The task is to find the biaxial strain in the (110) plane at which ScGa3N4 (Pm-3m) has a mean nearest-neighbour distance of 2.154 Å, within 0.001 Å. The runs use PBEsol in VASP 6.6.1. Runs can be made only at 0, +0.5, +1 and +1.5 %. Settings in between cannot be run.

The search begins at +1 %, with a result of 2.159 Å.

Because stretching a crystal usually moves its atoms apart and the current value is too high, the next setting to try is +0.5 %. This yields 2.157 Å.

From the last two runs, a straight line puts the target at about −0.25 %. At 0 % the value is 2.154 Å.

The tolerance is met. The search stops here.